**Tuning the band gap of Pt3SeS5 (single layer) by biaxial strain in its plane**

For Pt3SeS5 (single layer), the biaxial strain in its plane that gives a band gap of 1.55 eV, within 0.01 eV, is sought with WC calculations in FLEUR MaX-R8.1. All crystal structures had first been relaxed with PBEsol. Only the settings 0, +0.75, +1.5 and +2.25 % are available for runs.

At 0 %, the result is 1.72 eV. The first run used the extreme setting and gave a value that is too high, so only settings on one side remain. The next is +1.5 %, which gives 1.61 eV. On a straight line through the last two points, the target lies at about +2.32 %. A run at the nearest setting, +2.25 %, gives 1.55 eV. This is within tolerance of the target, 1.55 eV, and the search ends after three runs.